Screening films that contain tin for a desired work function

Calculations with PBE in Quantum ESPRESSO 7.5 are used to find, among 10 films that contain tin, a crystal with a work function of 4.047 eV, within 0.020 eV. The candidates are treated one at a time. Earlier calculations provide the mean nearest-neighbour distance for every candidate. These values are collected below.

| candidate | crystal structure | film | mean nearest-neighbour distance (Å) |
|---|---|---|---|
| Ti3Sn(001) | Cmcm | 7.1 Å | 2.822 |
| Sn3Te2(010) | P2_1/m | 8.1 Å | 2.912 |
| CuAgAu2Sn2(100) | Immm | 4.0 Å | 2.717 |
| Sn5Sb(010) | Cm | 6.0 Å | 3.092 |
| Mg2SiSnN4(100) | I-4 | 7.1 Å | 1.864 |
| In2AgSn(110) | P4/mmm | 9.4 Å | 3.027 |
| MnNi2Sn(110) | Heusler | 6.4 Å | 2.552 |
| PtSn4(001) | Ccce | 9.8 Å | 2.728 |
| Zr2NiPtSn2(11-20) | R3m | 6.7 Å | 2.630 |
| In4Sn(010) | C2/m | 7.1 Å | 3.231 |

The choice of candidates draws on earlier results for films that contain tin, which indicate that a larger mean nearest-neighbour distance mostly goes together with a smaller work function. The calculation for Mg2SiSnN4(100), taken first, gives 5.391 eV. The result is above the target, which points to a crystal with a larger mean nearest-neighbour distance. For In2AgSn(110), with a mean nearest-neighbour distance of 3.027 Å, the value obtained is 4.060 eV. The deviation from the target lies within the tolerance. This crystal is accordingly the one sought, found after two runs.